### Tuning the volume per atom of Al3Pt2 (P-3m1) by biaxial strain in the (0001) plane

The biaxial strain in the (0001) plane required for Al3Pt2 (P-3m1) to have a volume per atom of 15.872 Å³, within a tolerance of 0.020 Å³, is found through a series of MACE-MPA-0 calculations in MACE. Runs can be carried out at -2.4, -1.6, -0.8 and 0 %, and at no other setting.

Starting at 0 %, the calculation returns 16.159 Å³. The value obtained so far is too high. Since stretching a crystal usually gives it more volume, the next run uses −0.8 %, which gives 16.016 Å³. Following a straight line through the two latest results leads to about −1.61 %. The nearest setting, −1.6 %, produces 15.883 Å³. With the result inside the tolerance, the search is complete after three runs.